Which of 11 crystals of space group I4/m that contain oxygen has a maximum atomic spin moment of 0.20 μB, within 0.05 μB? The maximum atomic spin moment is calculated for one candidate at a time with PBE in CP2K 2026.2. From earlier calculations, the candidates have the following volumes per atom.

| candidate | volume per atom (Å³) |
|---|---|
| Sr2TiRuO6 | 12.4 |
| Sr2RuPbO6 | 14.8 |
| Li4ReO4 | 10.1 |
| Ca2MnPbO6 | 12.7 |
| Sr2HfRuO6 | 13.2 |
| Li4MoO4 | 10.7 |
| Sr2RuSnO6 | 13.5 |
| TiRuPb2O6 | 12.6 |
| Ca2TiRuO6 | 11.7 |
| RuSnPb2O6 | 13.7 |
| Sr2NbRuO6 | 13.0 |

For crystals of space group I4/m that contain oxygen, earlier results indicate that the maximum atomic spin moment mostly rises with the volume per atom: a larger volume per atom usually means a larger maximum atomic spin moment. This informs the selection.

The first candidate, Sr2HfRuO6, gives a maximum atomic spin moment of 1.46 μB. Too high, so the search turns to a smaller volume per atom, choosing Li4MoO4 (10.7 Å³), which gives 0.55 μB. The value is too high. Li4ReO4 is calculated next, because its volume per atom of 10.1 Å³ is smaller. The result is 0.18 μB. The target is reached with Li4ReO4, at 0.18 μB, after three runs.